At which strain along [100] under uniaxial stress does the transverse strain of V2Al5 (P4/mbm) come to 0.18 %, within 0.02 %? Calculations with PBEsol, run in SIESTA, are used to find out. Calculations are available only at -1, -0.5, +0.5 and +1 %.

A first run at −0.5 % yields 0.09 %.

At this stage the result is too low. It is known that a crystal that is stretched in one direction usually shrinks across it, so the search moved to −1 %, which gave 0.18 %.

The result is within the tolerance, and no further runs are needed.